The task was to find which of 10 crystals of space group C2/m had a mean nearest-neighbour distance of 2.7076 Å, within 0.0300 Å. The mean nearest-neighbour distance was calculated with SCAN in VASP for one candidate at a time.

For all candidates, the mean atomic mass was already available, as shown in the table.

| candidate | mean atomic mass (u) |
|---|---|
| Sr2SO5 | 36 |
| ScAl6GaN8 | 24 |
| Nb2Mo3 | 95 |
| Hf4TiN5 | 83 |
| Ba2TaBiO6 | 76 |
| Mg4HfSiO8 | 31 |
| Pb3Te2Se | 159 |
| FeCo2Pt | 92 |
| Al6GaInN8 | 29 |
| Al13Os4 | 65 |

Among crystals of space group C2/m, a higher mean atomic mass had mostly come with a larger mean nearest-neighbour distance in earlier results, so this trend was followed when picking candidates. First, Pb3Te2Se was calculated, giving a mean nearest-neighbour distance of 3.1378 Å. Because the result was too high, the search turned to a lower mean atomic mass. Nb2Mo3, with a mean atomic mass of 95 u, gave 2.7087 Å. The result was within the tolerance, so this crystal was the one looked for.